Finding the pressure that gives AlGaBN3 (P3m1) a target minimum direct gap

Using PBE+SOC in GPAW, the pressure was adjusted from run to run to bring the minimum direct gap of AlGaBN3 (P3m1) to 3.249 eV, within 0.020 eV. Geometry relaxation was done separately with PBE, and the resulting structures were used as they stood. The available settings are limited to 0, 4, 8 and 12 GPa.

Run 1 is at 4 GPa and gives 3.378 eV.

The value is above the target. With only one point the direction is unclear, so 12 GPa is tried next, giving 3.588 eV.

A straight line through the last two runs reaches the target at about −0.9 GPa. The nearest available setting is 0 GPa, which gives 3.257 eV.

The value is accepted, being within the tolerance, and the search ends.